### Search among crystals that contain potassium for a given volume per atom

One candidate at a time, PET-MAD-S 1.6 calculations in UPET give the volume per atom of 9 crystals that contain potassium, until one reaches 23.7 Å³ within 0.4 Å³.

Known values of the mean atomic mass for the candidates:

| candidate | structure | mean atomic mass (u) |
|---|---|---|
| KYS2 | R-3m | 48.0 |
| KNaHgTe2 | P-4m2 | 103.6 |
| K2PdC2 | P-3m1 | 41.7 |
| KSnSb | P6_3mc | 93.2 |
| K2ZnCdAs2 | P-6m2 | 67.6 |
| K4Se3S3 | P1 | 48.9 |
| K5AgS3 | P-62m | 44.4 |
| KHfPBr2 | P-6m2 | 81.7 |
| K2Sn2CS | P3m1 | 59.9 |

Earlier results for crystals that contain potassium show that those with a higher mean atomic mass mostly have a larger volume per atom, which guides the choice.

We start with K4Se3S3, which gives 29.7 Å³. Since the value exceeds the target, K2PdC2 follows, with a lower mean atomic mass (41.7 u) and a result of 23.8 Å³. This lies within tolerance, so this crystal is the one sought.